### Finding the biaxial strain in the (10-10) plane that gives Se (P3_221) a chosen in-plane stress

At which biaxial strain in the (10-10) plane does the in-plane stress of Se (P3_221) reach -0.68 GPa, within 0.07 GPa? Calculations with PET-OMat-S+D3(BJ) in UPET answer this. Calculations are available only at the following settings: -1.6, -0.8, +0.8 and +1.6 %.

The search starts at +1.6 %, where the calculation gives 0.76 GPa.
It helps here to recall that more stretching needs more tensile stress. The value obtained so far is too high, so the next run uses -0.8 %, on the side this indicates, and yields -0.34 GPa.
The last two runs, joined by a straight line, point to roughly -1.54 %. At -1.6 %, the nearest available setting, the result is -0.69 GPa.
That is within the tolerance, and the search stops here.

The table below lists every run described above, in the order in which it was made.

\begin{tabular}{lr}
\hline
strain (\%) & in-plane stress (GPa) \\
\hline
1.6 & 0.76 \\
-0.8 & -0.34 \\
-1.6 & -0.69 \\
\hline
\end{tabular}